At what biaxial strain in the (110) plane does the volume per atom of Li2O (antifluorite) come to 8.42 Å³, within 0.02 Å³? Calculations with PET-MAD-S 1.6 in UPET answer this. The available settings are limited to 0, +1.2, +2.4 and +3.6 %.

Our first try is at 0 %, which gives 7.97 Å³. Our current value is too low, and stretching a crystal usually gives it more volume. The search therefore moves to +2.4 %, which gives 8.27 Å³.

Drawing a straight line through the last two results, we expect the target near +3.6 %. We take the closest available setting, +3.6 %, and get 8.43 Å³. This is close enough to the target, and no further runs are needed.